**A search among crystals with the zinc-blende structure for a given transverse speed of sound**

This section reports on a search among 9 crystals with the zinc-blende structure for one with a transverse speed of sound of 2.134 km/s, with a tolerance of 0.050 km/s. Each candidate is calculated in turn with CHGNet 0.3.0 in the chgnet package. Earlier calculations give the following values of the mean nearest-neighbour distance for the candidates.

| candidate | mean nearest-neighbour distance (Å) |
|---|---|
| InP | 2.58 |
| HgSe | 2.72 |
| AlP | 2.39 |
| CdSe | 2.69 |
| CdTe | 2.87 |
| GeC | 1.99 |
| ZnS | 2.36 |
| GaSb | 2.69 |
| SiSn | 2.62 |

Among crystals with the zinc-blende structure, earlier results indicate that a larger mean nearest-neighbour distance mostly goes with a lower transverse speed of sound. The selection of candidates is guided accordingly.

1. The search started from GaSb, for which the calculated transverse speed of sound is 1.003 km/s.
2. Because the result is too low, a candidate with a smaller mean nearest-neighbour distance followed, namely ZnS with 2.36 Å. The calculated value is 1.982 km/s.
3. The result lies below the target. Accordingly, GeC was selected, whose mean nearest-neighbour distance of 1.99 Å is smaller. Its calculation yielded 2.102 km/s.

This identifies the crystal sought, and no further candidates need to be examined.